This search uses PBEsol in SIESTA to find out at which biaxial strain in the (001) plane the volume per atom of Cu2AgSn (Pmn2_1) comes to 15.51 Å³, within 0.02 Å³. For this, the options are -1, -0.5, 0, +0.5 and +1 %, with nothing outside that list.

The first run, at 0 %, gives 15.58 Å³. The value so far is too high. Since stretching a crystal usually gives it more volume, the next run uses -0.5 %, which gives 15.50 Å³.

This result is within tolerance, and the search is done. An interpolation between the runs puts the exact value of 15.51 Å³ at about -0.438 %.